# Which biaxial strain in the (10-10) plane gives AlB2 (P6/mmm) the density I want

At which biaxial strain in the (10-10) plane does the density of AlB2 (P6/mmm) reach 3.17 g/cm³, within 0.01 g/cm³? I answered this with rSCAN calculations in VASP 6.6.1. Runs are possible at 0, +0.75, +1.5 and +2.25 % and at no other settings.

At 0 % the result is 3.21 g/cm³. The result so far is too high. Since stretching a crystal usually lowers its density, I moved to +0.75 %, which gives 3.17 g/cm³. This lies within the tolerance, which ends the search after two runs.